# Strain along [001] under uniaxial stress as a control on the density of Ba2HfRuO6 (Fm-3m)

For Ba2HfRuO6 (Fm-3m), the question is which strain along [001] under uniaxial stress yields a density of 7.91 g/cm³ within 0.01 g/cm³. Calculations with r2SCAN, carried out in VASP, provide the answer. No settings other than -0.75, 0, +0.75 and +1.5 % were considered in the runs.

At 0 %, the initial run returns 7.95 g/cm³. The current value is too high, and the physics offers a clear guide here: stretching a crystal usually lowers its density. Following this, the search turns to +0.75 %, where the value is 7.91 g/cm³. This meets the target of 7.91 g/cm³ within the tolerance, which concludes the search after two runs.